Step by step: choosing the pressure for a wanted lattice parameter c in FeNi3 (R-3m)

Our goal was a lattice parameter c of 23.799 Å, within 0.020 Å, for FeNi3 (R-3m). The question was which pressure gave this, and we found out by calculation with PBEsol in VASP 6.6.1. We could only run calculations at 0, 3, 6, 9 and 12 GPa, so we limited the search to these settings.

As a starting point we chose 6 GPa. The result was 23.988 Å. At this point the value was too high. We knew that pressure usually shortens the lattice parameters, so we chose 9 GPa as the next setting, on the side that this pointed to. It gave 23.896 Å. A linear estimate from the last two runs put the target near 12.2 GPa. We used 12 GPa, the closest setting we could take, and obtained 23.809 Å. The value lay within the tolerance, and the search was complete after three runs.